There are 13 crystals that contain indium to choose from. We look for one with a minimum direct gap of 1.87 eV, within 0.08 eV, calculating one candidate at a time with HSE06@PBE in GPAW 26.7.0. The structures used here come from an earlier relaxation with PBEsol. The table below lists the mean atomic masses of the candidates, which are already known.

```
candidate	structure	mean atomic mass (u)
In2O3	P3_121	55.5
Ga2InAsP2	I-4m2	65.2
Al2GaInN4	I-42m	36.8
RbInS2	I-42d	66.1
AlIn3P4	P3m1	61.9
In2TeS	Pmn2_1	97.3
GaInO3	R32	46.5
AlIn2SbP2	Imm2	73.4
In6AsP5	Cm	76.6
Al5InAs3P3	Cm	47.3
Al5Ga2InAs6P2	Pm	56.3
Al2Ga3InN6	P3m1	38.5
Al2InSb2As	Cm	81.2
```

Among crystals that contain indium, a higher mean atomic mass has in earlier results mostly gone together with a smaller minimum direct gap. The search draws on this tendency. We begin with In2TeS, which gives 1.57 eV. Since the value is too low, the next candidate should have a lower mean atomic mass. For In6AsP5 (76.6 u), the result is 1.20 eV. Contrary to the rule of thumb, In6AsP5 takes the result further from the target. Other factors besides the mean atomic mass must play a part. We go on. Since the value is too low, the next candidate should have a lower mean atomic mass. For AlIn3P4 (61.9 u), the result is 1.86 eV. The tolerance is satisfied. The search ends with this crystal.